Effect of pressure on the mean nearest-neighbour distance of LaLuMgO4 (I4mm), with a target value in view

I search for the pressure that brings the mean nearest-neighbour distance of LaLuMgO4 (I4mm) to 2.0424 Å ± 0.0010 Å, calculating with MACE-MPA-0 in MACE. I can run calculations only at the following settings: 0, 3, 6, 9 and 12 GPa.

Starting at 0 GPa, I get 2.0498 Å. My current result is too high, and pressure usually brings the atoms closer together. I therefore chose 3 GPa and obtained 2.0425 Å. The search ends at 3 GPa, which gives 2.0425 Å, within the tolerance. It took two runs.